A worked example: biaxial strain in the (0001) plane and the in-plane stress of Al2AsP (R3m)

The task is to find the biaxial strain in the (0001) plane at which Al2AsP (R3m) has an in-plane stress of −3.808 GPa. A result within 0.400 GPa counts. We use GFN1-xTB in tblite. Keep in mind that we cannot pick any setting we like. Runs exist for -2.4, -1.2, +1.2 and +2.4 % and nothing else.

The first run is at +1.2 %. It gives 1.654 GPa. We are too high at the moment. Recall that more stretching needs more tensile stress. This points us to −2.4 %, which gives −3.890 GPa. That meets the tolerance. No further runs are needed.